We want to find the strain along [010] under uniaxial stress at which BaSrZr2O6 (Amm2) has a uniaxial stress of 3.3 GPa, allowing a tolerance of 0.3 GPa. The calculations use PBEsol in VASP. The available settings for this search are -1.5, -0.75, +0.75 and +1.5 %, so the answer has to be taken from these alone.

A first calculation at -0.75 % gives a value of -1.7 GPa. Because more stretching needs more tensile stress, a result that is too low tells us which side of the range to try next. We therefore choose +0.75 % and obtain 1.7 GPa. Based on a linear estimate through the last two runs, the target should lie at about +1.46 %. At +1.5 %, the nearest available setting, the result is 3.3 GPa. This is within the tolerance of the target, so the search ends here.